**Screening lead-doped crystals for a target substitution energy**

This search goes through 9 lead-doped crystals, calculating the substitution energy of each in turn with HSE06 in the unnamed code, until one reaches 4.12 eV within 0.10 eV. Each candidate's change in volume per atom, known from earlier calculations, is shown in the table.

```
candidate  crystal structure                      defect  change in volume (%)
Ag2SiTe3              Cmc2_1  Pb-doped, cell of 36 atoms                   1.9
In2Pt           antifluorite  Pb-doped, cell of 24 atoms                   0.9
BaMg2Ge2              I4/mmm  Pb-doped, cell of 25 atoms                   2.1
In2Si2O7                C2/m  Pb-doped, cell of 33 atoms                   1.9
GeO2                P4_2/mnm  Pb-doped, cell of 24 atoms                   5.9
AlRu               CsCl type  Pb-doped, cell of 32 atoms                   2.6
BaCuSi2P3             P2_1/m  Pb-doped, cell of 28 atoms                   3.8
TaAs                  I4_1md  Pb-doped, cell of 36 atoms                   1.7
Ba5Ga5Sn               P-6m2  Pb-doped, cell of 44 atoms                   0.1
```

The choice is guided by earlier results for lead-doped crystals: where the change in volume per atom is larger, the substitution energy is mostly higher too.

First up: Pb-doped BaCuSi2P3, with a substitution energy of 1.75 eV.

That is too low, so a crystal with a larger change in volume per atom is next: Pb-doped GeO2, whose change in volume per atom is 5.9 %. It gives 4.14 eV.

This is the crystal that was looked for. It meets 4.12 eV, and the search needed two runs.